### Finding the share of Te replaced by Se that gives CdTe (zinc blende) a chosen lattice parameter a

Using BLYP+D3(BJ)+SOC in the unnamed plane-wave code, we search for the share of Te replaced by Se at which the lattice parameter a of CdTe (zinc blende) comes to 6.5180 Å, allowing a deviation of 0.0200 Å. The calculations cover only the settings 0, 25, 50, 75 and 100 %.

The search opens with a run at 100 %. It yields 6.1134 Å. With the first run at the outermost setting and its value too low, all remaining settings lie on a single side. The calculation therefore continues with 75 %, which yields 6.2134 Å.

The last step goes the right way but not far enough, so we move on to 50 %. It gives 6.3131 Å. The last change points the right way without reaching the target, so we push on to 0 %. There we find 6.5120 Å. The value falls within the tolerance, which concludes the search.

The table below collects the runs just described and keeps the order in which they were carried out.

| share replaced (%) | a (Å) |
|---|---|
| 100 | 6.1134 |
| 75 | 6.2134 |
| 50 | 6.3131 |
| 0 | 6.5120 |